Finding the share of P replaced by As that gives Mg2PBr (P-6m2) a desired volume per atom

Calculations with PBEsol in VASP 6.6.1 are used to determine the share of P replaced by As at which Mg2PBr (P-6m2) reaches a volume per atom of 24.2 Å³, allowing a deviation of 0.1 Å³. Calculations are available only at 0, 33.3, 66.7 and 100 %, so the answer can be given only in terms of these settings.

At 33.3 %, the initial run produces 24.7 Å³. With the value too high and only one point available, it is unclear which way the setting should move, so a further run is made at 100 %, where the result is 25.6 Å³. The direction of the last step was wrong, and the search accordingly moves to 0 %, on the other side, where the result is 24.2 Å³. No further calculation is required, as this result already lies within the tolerance.

The runs described above are collected in the table below, in the order in which they were carried out.

```
share replaced (%)	volume per atom (Å³)
33.3	24.7
100	25.6
0	24.2
```